Goal: find the biaxial strain in the (0001) plane at which the density of states near the Fermi level of Ti3Co3SiGe2 (P-6) reaches 0.925 states/eV per atom, within 0.010 states/eV per atom. Calculations with PBEsol in GPAW 26.7.0 answer this. The settings open to us are limited to -2, -1, 0, +1 and +2 %.

Run one is at 0 % and gives 0.771 states/eV per atom.

The result lies below the target, so a second run at +2 % is needed to find the direction. It gives 0.918 states/eV per atom. Target reached within the tolerance after two runs, so no further runs are needed.